# Among films that contain antimony: finding a crystal with a given ionisation energy

The question was which of 9 films that contain antimony had an ionisation energy of 4.71 eV, within 0.06 eV. We calculated the ionisation energy one candidate at a time, with PBE in Quantum ESPRESSO.

Each candidate had a mean nearest-neighbour distance from previous calculations. These values are listed below.

| candidate | crystal structure | film | mean nearest-neighbour distance (Å) |
|---|---|---|---|
| Al2In2SbP3(11-20) | – | 8 Å, Sb at the surface | 2.43 |
| LaSbSe2O(100) | P4/nmm | 4.1 Å | 2.47 |
| Al2InSbP2(010) | – | 12 Å, Sb at the surface | 2.43 |
| InSb(110) | zinc blende | 4.7 Å | 2.83 |
| CaZrSb2(11-20) | R-3m | 8.4 Å | 2.91 |
| SrSb2O6(11-20) | P-31m | 8.1 Å | 2.02 |
| AlInSbAs(11-20) | R3m | 4.4 Å | 2.54 |
| Cs5Sr2BiSb2(100) | I4mm | 12.0 Å | 3.65 |
| AlSb(110) | zinc blende | 4.4 Å | 2.64 |

For films that contain antimony, earlier data linked mean nearest-neighbour distance and ionisation energy. A larger mean nearest-neighbour distance mostly came with a lower ionisation energy. That guided which candidate we tried. We started with Cs5Sr2BiSb2(100). It gave 2.15 eV. The result was below the target. We chose InSb(110), whose mean nearest-neighbour distance was smaller at 2.83 Å. It gave 4.81 eV. We drew a straight line through the last two results. It reached the target at a mean nearest-neighbour distance of about 2.86 Å. The closest remaining candidate was CaZrSb2(11-20) (2.91 Å). It gave 4.01 eV. The search ended without a match. The results so far and the search rule put the wanted mean nearest-neighbour distance between 2.83 Å and 2.91 Å. No untried candidate lay in that range. The closest result was that of InSb(110), at 4.81 eV.